The aim is to identify which of 13 films with (010) faces has a surface energy of 1.69 J/m² within 0.04 J/m². Candidates are calculated one after another with rigid-ion Morse in LAMMPS 22 Jul 2025. The following table lists the mean nearest-neighbour distance of every candidate, as known from earlier calculations.

| candidate | crystal structure | film | mean nearest-neighbour distance (Å) |
|---|---|---|---|
| SnSiO4(010) | Cmmm | 16.3 Å | 1.8293 |
| Mg4ZnO5(010) | Immm | 4.2 Å | 2.1059 |
| MgZn3O4(010) | Cm | 6.5 Å | 1.9292 |
| Li2O(010) | Pnma | 9.3 Å | 1.9497 |
| Al2O3(010) | Pbcn | 9.6 Å | 1.8005 |
| GeSnO4(010) | P2_12_12 | 5.1 Å | 1.8452 |
| SrCa3O4(010) | C2/m | 5.2 Å | 2.3756 |
| Li5AlO4(010) | Pmmn | 12.8 Å | 1.8350 |
| Si3GeO8(010) | Immm | 9.1 Å | 1.7338 |
| Zn2SiO4(010) | Pbam | 9.4 Å | 1.8348 |
| Li2TiO3(010) | Immm | 5.9 Å | 1.9382 |
| Mg2SnO4(010) | Pbam | 14.7 Å | 1.9868 |
| SrCa4O5(010) | C2/m | 6.8 Å | 2.3517 |

For films with (010) faces, it is known from earlier results that a larger mean nearest-neighbour distance is mostly accompanied by a lower surface energy. This trend is used to select the next candidate.

For Mg4ZnO5(010), the first candidate, the calculated surface energy is 1.07 J/m².

A smaller mean nearest-neighbour distance is sought in the next candidate because the last result lies below the target. This leads to MgZn3O4(010), with 1.9292 Å, which gives 1.27 J/m².

This result is below the target, so a crystal with a smaller mean nearest-neighbour distance is taken next: Al2O3(010), whose mean nearest-neighbour distance is 1.8005 Å. It gives 3.15 J/m².

The last result exceeds the target. A candidate with a larger mean nearest-neighbour distance is therefore calculated: GeSnO4(010) (1.8452 Å), which yields 1.71 J/m².

This crystal is therefore accepted as the one looked for, and the search is concluded.